Candidates are 14 crystals that contain tantalum. Want Young's modulus at 289 GPa, within 20 GPa. PBEsol in the unnamed plane-wave code, one at a time. Mean nearest-neighbour distance of the candidates, from earlier calculations:

| candidate | structure | mean nearest-neighbour distance (Å) |
|---|---|---|
| TaNbRu3W | P4mm | 2.68 |
| TaNbMo2As8 | Pm | 2.56 |
| ZrTaN2 | Pmma | 2.22 |
| Ta2Al3Co | R-3m | 2.58 |
| Ta8Pd | I4/mmm | 2.81 |
| TaMo3N4 | P-3m1 | 2.16 |
| Ta2Al5Pt | P4/mmm | 2.73 |
| TaAg5 | C2/m | 2.79 |
| TaCo2N3 | C2/m | 2.02 |
| TaN | WC type | 2.22 |
| TaPO4 | Cmmm | 1.77 |
| TaNbC2 | P4/nmm | 2.21 |
| ZrTa2NbSi2 | Fmm2 | 2.62 |
| TaW | Cmmm | 2.77 |

Earlier results on crystals that contain tantalum: as the mean nearest-neighbour distance rises, the Young's modulus mostly falls. A larger mean nearest-neighbour distance usually means a lower Young's modulus. This guides which candidate to try.

Started with TaN. Got 625 GPa.

The value is too high. With a larger mean nearest-neighbour distance of 2.81 Å, Ta8Pd is next and gives 205 GPa.

Linear estimate: mean nearest-neighbour distance near 2.69 Å. Nearest remaining candidate is TaNbRu3W, at 2.68 Å. Got 192 GPa.

TaNbRu3W breaks the trend. Cannot rely on mean nearest-neighbour distance alone. Search goes on. Under target, so smaller mean nearest-neighbour distance next. Candidate Ta2Al3Co, mean nearest-neighbour distance 2.58 Å. Result: 293 GPa.

The crystal we looked for is found. The search ends.